### Adjusting biaxial strain in the (110) plane to reach a set volume per atom in K3Ta2NbO9 (P4/mmm)

Runs with PBEsol in VASP 6.6.1 were made to find the biaxial strain in the (110) plane at which K3Ta2NbO9 (P4/mmm) had a volume per atom of 12.508 Å³, within 0.030 Å³. Calculations could be carried out only at -1, 0, +1 and +2 %.

Starting at 0 %, the calculated value was 12.693 Å³. Because stretching a crystal usually gives it more volume, a result that was too high indicated which side to search next. The workflow ran -1 % and obtained 12.524 Å³. This was within the tolerance of the target, and the search ended after two runs.